# Required pressure for a given minimum direct gap of SiHCl2 (P2_1/c)

For SiHCl2 (P2_1/c) I looked for the pressure that gives a minimum direct gap of 4.95 eV, accepting a deviation of up to 0.01 eV. The calculations were done with EV93 in VASP 6.6.1. Before these calculations, all structures had been relaxed with r2SCAN+rVV10. The settings open to me are 0, 2, 4 and 6 GPa. Nothing in between can be run.

At 0 GPa the result is 5.03 eV. The first run was at the end of the setting range, and its value was too high. With only one direction left, I moved to 4 GPa, which gave 4.87 eV. From the last two runs, a linear estimate points to about 2.0 GPa, so I chose 2 GPa as the nearest available setting. It gives 4.95 eV. That meets the target within tolerance. I ended the search after three runs.